### Screening crystals of space group Pnma for a target bulk modulus

This search covers 9 crystals of space group Pnma. The target bulk modulus is 59.8 GPa, within 7.0 GPa. Candidates are calculated one after the other with PBE in VASP.

Table: formation energy for each candidate, from earlier calculations.

| candidate | formation energy (eV/atom) |
|---|---|
| PtSi | -0.67 |
| Mg3PN | -0.76 |
| Li3NO4 | -1.26 |
| CoReP | -0.35 |
| LaSeBr | -2.00 |
| MgAgP | -0.31 |
| MgCuP | -0.45 |
| CoMoSi | -0.49 |
| NiSi | -0.50 |

Earlier results for crystals of space group Pnma show a trend. Those with a higher formation energy mostly have a higher bulk modulus. This guides the choice of candidates.

Run 1 is for CoReP. It gives 276.9 GPa. Above the target. Next candidate: LaSeBr, with a lower formation energy of -2.00 eV/atom. Result: 36.0 GPa. Too low. So the next candidate has a higher formation energy. This is Li3NO4, at -1.26 eV/atom. Result: 74.8 GPa. Status after three runs: no crystal found. The wanted formation energy lies between -2.00 eV/atom and -1.26 eV/atom, according to the data and the search rule. No candidate left to try has a formation energy in this window. The closest result came from Li3NO4 (74.8 GPa).